For Si5GeN8 (Pm), a volume per atom of 10.465 Å³ is targeted, with a tolerance of 0.040 Å³. The biaxial strain in the (001) plane is varied, and each setting is calculated with PET-MAD-S 1.6 in UPET 0.3.1. Runs could be carried out at -3, -1.5, 0, +1.5 and +3 % and at no other setting.

A first calculation is made at 0 %. It yields 10.697 Å³. The last result was too high. The correction follows from the fact that stretching a crystal usually gives it more volume. The next run was made at -3 %. This gave 10.280 Å³. The last two runs suggest, by a linear estimate, a setting of about -1.7 %. The closest available one is -1.5 %. It gives 10.490 Å³. The target was 10.465 Å³, and this result lies within the tolerance. The search therefore ends.